### Target uniaxial stress for W3MoC4 (Imm2): scan of strain along [100] under uniaxial stress

At which strain along [100] under uniaxial stress does the uniaxial stress of W3MoC4 (Imm2) reach −4.6 GPa within 0.9 GPa? Determined by calculations with MACE-MPA-0 in MACE. The available settings are limited to -1.5, -0.75, +0.75 and +1.5 %.

Run 1 at +1.5 %: 8.7 GPa. As more stretching needs more tensile stress, a value that is too high points to +0.75 %. That run gives 4.4 GPa. A straight line through the last two results points to about −0.82 %. The nearest setting, −0.75 %, gives −4.6 GPa. The search is complete after three runs, as this result lies within tolerance.